Which pressure gives Zr2HfO6 (I4/mmm) a lattice parameter a of 3.6015 Å, within 0.0010 Å? Calculations with PBE in VASP 6.6.1 settle this. Only 0, 1.5, 3 and 6 GPa are available as settings for the runs.

Starting at 0 GPa, we obtain 3.6082 Å.

With the value too high, we turn to 3 GPa, because pressure usually shortens the lattice parameters. This run gives 3.5936 Å.

A straight line through the last two points meets the target at roughly 1.4 GPa. At 1.5 GPa, the nearest setting, we get 3.6008 Å.

That is within the tolerance, so no further runs are needed.